The task is to find which of 10 films with (110) faces has an ionisation energy of 6.09 eV, to within 0.10 eV. We work through the candidates one by one. The calculations use LDA in GPAW 26.7.0. The structures used here come from an earlier relaxation with PBEsol.

Below is the band gap of each candidate. These numbers are from earlier calculations.

```json
[
  {"candidate": "PbTe(110)", "crystal structure": "rock salt", "film": "11.4 Å", "band gap (eV)": 0.2},
  {"candidate": "SiO2(110)", "crystal structure": "C222_1", "film": "13.1 Å", "band gap (eV)": 1.8},
  {"candidate": "Sc2Si2O7(110)", "crystal structure": "C2/m", "film": "15.2 Å", "band gap (eV)": 4.0},
  {"candidate": "SiGeO4(110)", "crystal structure": "I4_1md", "film": "4.3 Å", "band gap (eV)": 3.1},
  {"candidate": "TiSnS4(110)", "crystal structure": "Imma", "film": "5.0 Å", "band gap (eV)": 0.7},
  {"candidate": "GaAlAs2(110)", "crystal structure": "Pmn2_1", "film": "7.2 Å", "band gap (eV)": 0.6},
  {"candidate": "GaN(110)", "crystal structure": "zinc blende", "film": "11.1 Å", "band gap (eV)": 1.7},
  {"candidate": "AlSb(110)", "crystal structure": "zinc blende", "film": "8.7 Å", "band gap (eV)": 0.7},
  {"candidate": "LiI(110)", "crystal structure": "–", "film": "10 Å, Li at the surface", "band gap (eV)": 3.4},
  {"candidate": "MgSiAs2(110)", "crystal structure": "I-42d", "film": "10.5 Å", "band gap (eV)": 0.9}
]
```

For films with (110) faces, earlier results show that the band gap and the ionisation energy mostly rise together. So a larger band gap points to a higher ionisation energy. I chose candidates with this in mind.

First we calculate Sc2Si2O7(110). It gives 7.50 eV. That value is too high. We move to a smaller band gap and take SiGeO4(110), whose band gap is 3.1 eV. The result is 8.97 eV. SiGeO4(110) did not behave as expected. Its result is further from the target. This shows that band gap is not the only factor. We keep searching. Since the result is too high, we look for a smaller band gap. GaAlAs2(110) has 0.6 eV. Its result is 4.55 eV. From the last two results, a straight line suggests a band gap near 1.5 eV. We take GaN(110), whose band gap is 1.7 eV. The result is 6.13 eV. This result is within the tolerance, so the search is over. This is the crystal we wanted.